In this section, 12 crystals of space group Fm-3m were searched for one with a maximum zone-centre phonon frequency without LO shift of 297.8 cm⁻¹ to within 9.0 cm⁻¹. The runs were made one after another with PET-MAD-S 1.6 in UPET 0.3.1. For each candidate, the mean nearest-neighbour distance was available from previous calculations, as the table shows.

| candidate | mean nearest-neighbour distance (Å) |
|---|---|
| Cs2InAgBr6 | 2.956 |
| K2PbIF6 | 2.450 |
| Cs2TeBrF6 | 2.418 |
| Li3La | 3.207 |
| ScInAg2F6 | 2.249 |
| KNa2BiF6 | 2.476 |
| Tl2HgBiF6 | 2.484 |
| Ba3WSe6 | 2.817 |
| K2PbClF6 | 2.387 |
| K2PbBrF6 | 2.416 |
| Li3Ag | 2.779 |
| CaSiF6 | 1.762 |

Among crystals of space group Fm-3m, a larger mean nearest-neighbour distance had mostly gone with a lower maximum zone-centre phonon frequency without LO shift in earlier results. The choice of candidates followed this trend.

Starting with ScInAg2F6, the calculation gave 445.3 cm⁻¹. Too high a value led to Li3Ag, whose mean nearest-neighbour distance of 2.779 Å was larger. The calculation gave 352.6 cm⁻¹. A straight line through the two most recent results met the target at a mean nearest-neighbour distance of about 3.092 Å. Since Li3La came nearest with 3.207 Å, it was taken next and gave 291.5 cm⁻¹. This result met the target of 297.8 cm⁻¹ within the tolerance, so the crystal sought had been identified after three runs.